Runs at different values of the biaxial strain in the (001) plane were performed with PBEsol in VASP in order to bring the maximum zone-centre phonon frequency without LO shift of SnO2 (rutile) to 706.7 cm⁻¹, within 3.0 cm⁻¹. Only the settings -1.6, -0.8, 0, +0.8 and +1.6 % could be sampled in the runs.

At 0 %, a value of 733.1 cm⁻¹ is obtained. A second run is required because the first value lies above the target and a single point does not indicate the direction. At -1.6 %, 760.0 cm⁻¹ is obtained. Assuming a linear dependence between the last two points, the target would be reached at about +1.57 %. At +1.6 %, the nearest setting available, 706.4 cm⁻¹ is obtained. This result meets the target within the tolerance. The search was accordingly concluded, three runs having been made in all.

For reference, the full sequence of runs is provided in the table that follows.

| strain (%) | max. phonon at Γ, no LO shift (cm⁻¹) |
|---|---|
| 0 | 733.1 |
| -1.6 | 760.0 |
| 1.6 | 706.4 |